# Finding the pressure that gives GaIn2Te2Se (Immm) a chosen lattice parameter c

This search looks for the pressure that gives GaIn2Te2Se (Immm) a lattice parameter c of 12.466 Å, to within 0.009 Å. Each run is a PBEsol calculation in VASP. The possible settings are 0, 1, 2 and 3 GPa. Values between them were not calculated.

The first run is made at 2 GPa. The result is 12.412 Å. So far the value was too low. The search moved to 1 GPa because pressure usually shortens the lattice parameters. This run gave 12.472 Å. This is within the tolerance, and the search ended.